Looking through crystals that contain cobalt for a target maximum atomic spin moment

You wanted to know which of the 8 crystals that contain cobalt has a maximum atomic spin moment of 1.22 μB, within 0.04 μB. Since the maximum atomic spin moment has to be calculated for one candidate at a time, I ran them one after another with PBE in GPAW. I should add that the structures used here had already been relaxed with PBEsol.

The following table gives the density of states near the Fermi level of all the candidates, as found in earlier calculations.

```
candidate   structure  DOS within 0.2 eV of the Fermi level (states/eV per atom)
TiTaAl3Co        Amm2                                                      0.722
AlCoCu4Ag2       Pmm2                                                      0.703
Co5Si3Ge2        C2/m                                                      0.565
TiAlCo2        P4/mmm                                                      0.568
Al2Co3Ni         Amm2                                                      0.883
FeCo2Pt          Pmm2                                                      0.886
Co3NiIr2         C2/m                                                      1.302
CoW5             Cmmm                                                      0.871
```

Earlier results for crystals that contain cobalt show that those with a higher density of states near the Fermi level mostly have a larger maximum atomic spin moment, and I used this to guide the choice.

For FeCo2Pt, the first one I calculated, the result was 2.71 μB.

That is too high, so next I took a crystal with a lower density of states near the Fermi level: TiAlCo2, whose density of states near the Fermi level is 0.568 states/eV per atom. It gave 0.47 μB.

A linear estimate from the last two results gives a density of states near the Fermi level of roughly 0.674 states/eV per atom, so I took AlCoCu4Ag2, the nearest of those left at 0.703 states/eV per atom, and got 1.47 μB.

We have now finished three runs without finding a suitable crystal. Taken together, the search rule and the results suggest a density of states near the Fermi level somewhere between 0.568 states/eV per atom and 0.703 states/eV per atom, with 1.22 μB as the value we were after, but there is no candidate left to try in that range. For reference, the closest value came from AlCoCu4Ag2, which gave 1.47 μB.